# Search over biaxial strain in the (001) plane for a target density in NbCo4Mo (F-43m)

Task: find the biaxial strain in the (001) plane at which the density of NbCo4Mo (F-43m) reaches 10.005 g/cm³, within 0.020 g/cm³. Calculations use PBEsol in VASP. The search is confined to -3.6, -2.4, -1.2 and 0 %, since runs are possible at these settings only.

Starting at 0 %, the result is 9.894 g/cm³. The result so far is too low, and stretching a crystal usually lowers its density. On that basis the search continues with −1.2 %, which returns 10.011 g/cm³. The search ends here, since the result is close enough to the target. Total: two runs. Interpolation gives approximately −1.14 % for an exact value of 10.005 g/cm³.